Sifting through crystals that contain cadmium in pursuit of a given band gap

We look for a crystal with a band gap of 1.270 eV, within 0.070 eV, among 11 crystals that contain cadmium, calculating one candidate after another with r2SCANh in VASP. Before any of these values were calculated, the structures were relaxed using PBEsol.

The candidates and their known values of mean atomic mass are these:

| candidate | structure | mean atomic mass (u) |
|---|---|---|
| Li2ZnCdAs2 | P-4m2 | 56.92 |
| HgCdSe2 | Cm | 117.74 |
| CdS | wurtzite | 72.23 |
| Cd2Hg2SeS3 | P3m1 | 100.14 |
| Cd2HgSe3 | P3m1 | 110.39 |
| MgCd2Se2S | Cmc2_1 | 73.19 |
| Li4Zn3CdAs4 | P-43m | 53.00 |
| ZnCdO2 | P-4m2 | 52.45 |
| Li4ZnCd3As4 | P-43m | 60.84 |
| Ti2CdNiO6 | R3 | 36.28 |
| CdSe | zinc blende | 95.69 |

Earlier results for crystals that contain cadmium show that those with a higher mean atomic mass mostly have a smaller band gap, which helps to guide the choice.

The first candidate is Li4ZnCd3As4, with a band gap of 1.153 eV. Too low, so we turn to a lower mean atomic mass, choosing Li2ZnCdAs2 (56.92 u), which gives 1.303 eV. This is the crystal being sought, so the search ends here.